# How to set the strain along [001] under uniaxial stress so that ZrSi4GeN8 (Pm) reaches a chosen minimum direct gap

To find the strain along [001] under uniaxial stress that brings the minimum direct gap of ZrSi4GeN8 (Pm) to 2.411 eV (within 0.008 eV), I ran a series of LDA calculations with SIESTA 5.4.2. The crystal structures were relaxed beforehand with PBE, not with the method used for these values. For this one, runs can be done at 0, +1, +2 and +3 % and nowhere in between.

At +2 % the result is 2.364 eV. This falls short of the target. To find out which way to move, the next run is at +3 %, and it comes out at 2.304 eV. A linear estimate from the last two runs says about +1.2 %. So the next run is at +1 %, the nearest available, giving 2.412 eV. That is within the tolerance, so the search stops here.